# Screening of crystals of space group Cmc2_1 for a target mean nearest-neighbour distance

The mean nearest-neighbour distance of 8 crystals of space group Cmc2_1 is computed candidate by candidate at the SevenNet-0 level in SevenNet until a value of 2.33 Å within 0.02 Å is obtained. The table below lists the previously known mean atomic mass of each candidate.

| candidate | mean atomic mass (u) |
|---|---|
| ZnCd2Te3 | 112.2 |
| Rb2PbO3 | 71.0 |
| LaTaO4 | 64.0 |
| Ag2GeS3 | 64.1 |
| Ti2N2O | 27.9 |
| WP2 | 81.9 |
| Mg2SbN3 | 35.4 |
| Zn2GaNO2 | 41.1 |

In previous results for crystals of space group Cmc2_1, the mean atomic mass and the mean nearest-neighbour distance tend to rise together, so a higher mean atomic mass is taken to indicate a larger mean nearest-neighbour distance when candidates are selected.

For Ti2N2O, chosen as the starting candidate, the mean nearest-neighbour distance is found to be 1.87 Å. The value falls short of the target, so a candidate with a higher mean atomic mass is chosen. For Rb2PbO3 (71.0 u), 2.38 Å is obtained. A straight line through the last two results places the target at a mean atomic mass of about 66.8 u. Of the remaining candidates, Ag2GeS3 (64.1 u) lies closest and gives 2.34 Å. The target of 2.33 Å is thus met by this crystal, and no further candidates were examined.